This part of the report searches for the biaxial strain in the (0001) plane that gives ScZnGaO4 (R3m) a volume per atom of 11.79 Å³, within 0.01 Å³, based on calculations with MS-PBEl in VASP 6.6.1. Only the settings -0.75, 0, +0.75 and +1.5 % were available for the runs.

Starting at 0 %, the calculation returns 11.61 Å³. It is known that stretching a crystal usually gives it more volume. As the current value was too low, this pointed towards +0.75 %, and that run returned 11.70 Å³. Drawing a straight line through the last two results, the target would be reached at about +1.50 %. The closest setting available is +1.5 %, and it gives 11.79 Å³. That is within the tolerance, so this run concluded the search.